This section determines the pressure at which GaInSbAs (Cm) attains a volume per atom of 28.464 Å³, within 0.050 Å³, using r2SCAN calculations carried out in VASP 6.6.1. Calculations are available at 0, 0.5, 1, 1.5 and 2 GPa and at no other settings.

A first calculation is made at 0 GPa and returns 28.729 Å³. The value so far is too high. Since pressure lowers the volume per atom, the next setting is 0.5 GPa, which gives 28.470 Å³. Here the result agrees with the target of 28.464 Å³ to within the tolerance, and the search closes after two runs.